Choice of share of S replaced by Te for a target lattice parameter a in BeS (zinc blende)

For BeS (zinc blende), the lattice parameter a is to be brought to 5.45 Å, within 0.03 Å, by choice of share of S replaced by Te. Each run is a calculation with PET-MAD-S 1.6 in UPET 0.3.1. Only the following settings are available for calculation: 0, 16.7, 66.7, 83.3 and 100 %.

Starting at 16.7 % gives 4.99 Å. Too low. To find the direction, a second run follows at 66.7 %, with the result 5.39 Å. Since the last step fell short, 83.3 % is tried next. The result is 5.53 Å. Between 66.7 % and 83.3 % there is no further setting, and the target 5.45 Å falls between their results. Neither is within the tolerance. The best available setting is 66.7 %, which gives 5.39 Å. Interpolating linearly gives an estimate of about 74 %.